In this section I look among 10 crystals of three elements for one whose effective electron mass is 0.105 mₑ, to within 0.020 mₑ. Each candidate was calculated in turn with PBE+D3(BJ), using CP2K 2026.2. The atomic positions and cell shapes are those obtained by an earlier relaxation with PBEsol. I begin with the minimum direct gap of the candidates, known from earlier calculations and given in the table below.

| candidate | structure | minimum direct gap (eV) |
|---|---|---|
| MgZnO2 | Cm | 1.867 |
| Mg3Se2S | Cmc2_1 | 2.692 |
| Ga2InP3 | R3 | 0.963 |
| Li5SbO | F-43m | 0.752 |
| Si5GeN8 | Cc | 4.322 |
| Al3AsP2 | P3m1 | 2.402 |
| SnSiO4 | C2 | 3.175 |
| Ca2As2O7 | C2/m | 3.477 |
| K2Si2O5 | I4_1/a | 4.538 |
| NaInO2 | R-3m | 2.168 |

To choose among the candidates, I rely on a trend seen in earlier results for crystals of three elements: where the minimum direct gap is larger, the effective electron mass is mostly larger as well. For SnSiO4, the first candidate, I obtain 0.614 mₑ. Too high. The next choice is therefore Ga2InP3, with a smaller minimum direct gap of 0.963 eV. Its result is 0.116 mₑ. With this, I have found the crystal sought. The search took two runs.